## Finding the thickness of a film with (111) faces at which Al3Co (Cu3Au type) reaches a target work function

To find the thickness of a film with (111) faces that brings the work function of Al3Co (Cu3Au type) to 4.432 eV (tolerance 0.004 eV), we ran a series of PBEsol calculations in Quantum ESPRESSO 7.5. Within this study, runs can be made at 6.5, 8.7, 10.9 and 13 Å and at no other setting.

We started at 8.7 Å, which gives 4.347 eV. To establish a direction after this too-low value, we calculated at 13 Å, obtaining 4.340 eV. The last step went the wrong way, so the next run was made on the other side, at 6.5 Å. It gives 4.429 eV. This meets the target: at 6.5 Å, the value is 4.429 eV, after three runs in total.